A series of r2SCAN calculations with VASP was used to identify the pressure at which the change in volume per atom of BaTiO3 (cubic perovskite) comes to -1.928 %, within 0.300 %. Calculations are available only at the following settings: 4, 8, 12 and 16 GPa.

The search started at 12 GPa with a result of -5.676 %. The result is too low. Because one run does not reveal the trend, a further calculation at 16 GPa was carried out, giving -7.234 %.

Drawing a straight line through the two most recent runs gives an estimate of about 2.4 GPa. The nearest setting available is 4 GPa, which yields -2.093 %. This lies within the tolerance of the target value, and the search therefore stops here.